Among 11 chlorine-doped crystals, we look for a substitution energy of 5.466 eV within 0.200 eV. Candidates are run one after another with PBEsol in VASP. From earlier calculations, the distance to the site's neighbours of every candidate is already known:

| candidate | crystal structure | defect | mean distance to neighbours (Å) |
|---|---|---|---|
| HfTiN2 | P4/mmm | Cl-doped, +2% biaxial strain in the (001) plane, cell of 32 atoms | 2.4280 |
| LaTi2BiO6 | R32 | Cl-doped, cell of 30 atoms | 2.5046 |
| ZnS | zinc blende | Cl-doped, cell of 32 atoms | 2.5422 |
| AlGaO3 | R32 | Cl-doped, cell of 40 atoms | 2.2637 |
| Na4CaCS | P-6m2 | Cl-doped, cell of 28 atoms | 3.0438 |
| Mg2ZnO3 | Immm | Cl-doped, cell of 30 atoms | 2.3997 |
| TiSn3Se2S6 | Cm | Cl-doped, cell of 24 atoms | 2.7089 |
| CdHg2Te2Se | P3m1 | Cl-doped, cell of 24 atoms | 2.9565 |
| Al2CdS4 | spinel | Cl-doped, cell of 28 atoms | 2.7092 |
| YScO3 | R32 | Cl-doped, cell of 30 atoms | 2.6298 |
| ZrTiCN | P4mm | Cl-doped, cell of 32 atoms | 2.4480 |

Among chlorine-doped crystals, a larger distance to the site's neighbours has mostly gone with a lower substitution energy in earlier results, and the search uses this as a guide.

We start with Cl-doped LaTi2BiO6, which gives 3.401 eV. The value lies below the target. Next is Cl-doped AlGaO3, whose distance to the site's neighbours of 2.2637 Å is smaller, and it gives 6.908 eV. The linear estimate from the last two results is a distance to the site's neighbours of about 2.3628 Å. Cl-doped Mg2ZnO3, with 2.3997 Å, is nearest among those left and gives 5.386 eV. Here the search ends, since this is the crystal that was looked for.